Finding a given maximum zone-centre phonon frequency without LO shift among crystals that contain ruthenium

The target is a maximum zone-centre phonon frequency without LO shift of 404.3 cm⁻¹, within 20.0 cm⁻¹. The candidates are 16 crystals that contain ruthenium. They are calculated one after the other with optB88-vdW in CP2K.

Each candidate's mean atomic mass is already available. The table shows it:

| candidate | structure | mean atomic mass (u) |
|---|---|---|
| TiAlIrRu | P4mm | 92.0 |
| TaRu | CsCl type | 141.0 |
| TiRu | CsCl type | 74.5 |
| RuSi2 | fluorite | 52.4 |
| CoIrRuW | Pmmm | 134.0 |
| Al3Ru2 | P-3m1 | 56.6 |
| SrRuN2 | P4/nmm | 54.2 |
| NbRu | CsCl type | 97.0 |
| GaRu | CsCl type | 85.4 |
| SrRu2O6 | P-31m | 42.9 |
| NbRu3 | Cu3Au type | 99.0 |
| RuSi | CsCl type | 64.6 |
| RuB2 | Pmmn | 40.9 |
| Al6CuRu2 | C2/m | 47.5 |
| AlRu | CsCl type | 64.0 |
| IrRuSiGe | P4mm | 98.5 |

Earlier work on crystals that contain ruthenium links mean atomic mass to maximum zone-centre phonon frequency without LO shift. A higher mean atomic mass mostly comes with a lower maximum zone-centre phonon frequency without LO shift. The choice of candidates follows this. The search begins with AlRu. The result is 298.6 cm⁻¹. The result is below the target, so we pick a crystal with a lower mean atomic mass. This is Al6CuRu2, with 47.5 u. It yields 417.7 cm⁻¹. Its result lies within the tolerance of the target value, 404.3 cm⁻¹. This crystal is the one sought.